Using r2SCAN in VASP, I searched for the pressure at which ScAuGe (P6_3mc) has a lattice parameter c of 6.79 Å, within 0.02 Å. I can only run the calculation at the following settings: 0, 5, 10 and 15 GPa.

My first run was at 15 GPa, and the result is 6.55 Å. So far the value is too low. Since pressure usually shortens the lattice parameters, I moved to 5 GPa, which gives 6.78 Å. This is within the tolerance, so I ended the search here.